At what biaxial strain in the (0001) plane does TaNb2N3 (R32) get a mean nearest-neighbour distance of 2.186 Å, within 0.001 Å? Calculations with PBEsol in VASP 6.6.1 answer that. Settings other than -3, -2, -1 and 0 % could not be run, so only those values are covered.

Starting at -1 %, the result is 2.203 Å.

So far the result is too high, and stretching a crystal usually moves its atoms apart. That points to -2 %, and running it gave 2.194 Å.

The last two results, joined by a straight line, hit the target at roughly -2.9 %. So next is -3 %, giving 2.186 Å.

That meets the target: -3 % gives 2.186 Å, after three runs.

Here are all the runs described above, in the order I made them:

```
strain (%)  mean nearest-neighbour distance (Å)
-1                                        2.203
-2                                        2.194
-3                                        2.186
```